Calculations with rev-vdW-DF2 in VASP 6.6.1 are used to find, among 10 crystals of two elements, one whose volume per atom is 18.62 Å³ within 0.80 Å³. Candidates are taken one at a time.

The search is guided by the mean atomic mass, known for all candidates and given below.

| candidate | structure | mean atomic mass (u) |
|---|---|---|
| AlTe | R-3m | 77 |
| TeBr4 | I4_1/amd | 89 |
| NiRu5 | P-6m2 | 94 |
| SnF2 | P2_12_12_1 | 52 |
| CaF2 | Pnma | 26 |
| As2S3 | Pnma | 49 |
| MoTe2 | P6_3/mmc | 117 |
| CuTe | rock salt | 96 |
| MoF6 | Im-3m | 30 |
| SiC | wurtzite | 20 |

In earlier results for crystals of two elements, a larger volume per atom was mostly found where the mean atomic mass was higher. This relation, limited to crystals of two elements, is used to select candidates.

Beginning with MoTe2, the result is 25.35 Å³. This is too high, so the next candidate has a lower mean atomic mass: TeBr4, with 89 u. It gives 33.85 Å³. With TeBr4 the result moves the wrong way, so the mean atomic mass is only a rough guide. The search continues from here. Since the result exceeds the target, CaF2 is chosen next for its lower mean atomic mass of 26 u. Its value is 12.33 Å³. On a straight line through the two latest results, the target corresponds to a mean atomic mass of about 44 u. Among the remaining candidates As2S3 is nearest, with 49 u. Its value is 21.43 Å³. Too high, so the search moves to a lower mean atomic mass. MoF6, at 30 u, yields 18.51 Å³. This is the crystal sought, as its value is close enough to 18.62 Å³.